Among 12 films with (110) faces, we search for one with an electron affinity of 4.588 eV within 0.090 eV, calculating each candidate separately with r2SCAN in VASP. Before these calculations, the structures were relaxed with a different method, PBE.

Earlier calculations provide the band gap of each candidate, as listed below.

```
candidate     crystal structure                     film  band gap (eV)
YScN2(110)               P4/mmm                   14.2 Å          0.447
MgCdO2(110)              P4/mmm                   11.5 Å          0.893
InSb(110)           zinc blende                    4.7 Å          1.266
SnO2(110)                 I-42d                    6.2 Å          2.087
InBi(110)           zinc blende                    9.7 Å          0.323
CdSiAs2(110)              I-42d                    4.2 Å          1.234
In2BiAs(110)                  –  10 Å, As at the surface          0.265
BSb(110)                      –   8 Å, Sb at the surface          0.426
K2IBr(110)               P4/mmm                   14.8 Å          4.010
SiC(110)            zinc blende          6.2 Å, H-capped          2.860
HfSiO4(110)            I4_1/amd                    9.4 Å          4.923
Na2Te(110)                    –   8 Å, Na at the surface          2.388
```

The next candidate was chosen using a trend from earlier results for films with (110) faces: a larger band gap mostly goes with a smaller electron affinity.

SiC(110) is calculated first, with a result of 2.496 eV. Since the value is too low, the next candidate is InBi(110), with a smaller band gap of 0.323 eV. Its result is 3.983 eV. The result is below the target, so we choose a crystal with a smaller band gap, namely In2BiAs(110) (0.265 eV). It gives 4.503 eV. The search stopped here, since this crystal gives the required value within the tolerance.